We searched for the strain along [010] under uniaxial stress that brought the volume per atom of KPTeH2O3 (Cm) to 16.326 Å³, within 0.009 Å³, using PBEsol calculations performed with VASP 6.6.1. The grid of settings comprised -1.2, 0, +1.2 and +2.4 % only.

The first run, at 0 %, gave 16.260 Å³.

Because stretching a crystal usually gives it more volume, and the result up to that point was too low, +2.4 % was chosen next. It gave 16.397 Å³.

The straight line through the previous two runs crossed the target at about +1.2 %. At +1.2 %, the setting nearest to this, the value was 16.328 Å³.

This lay close enough to the target of 16.326 Å³, and the search stopped after three runs.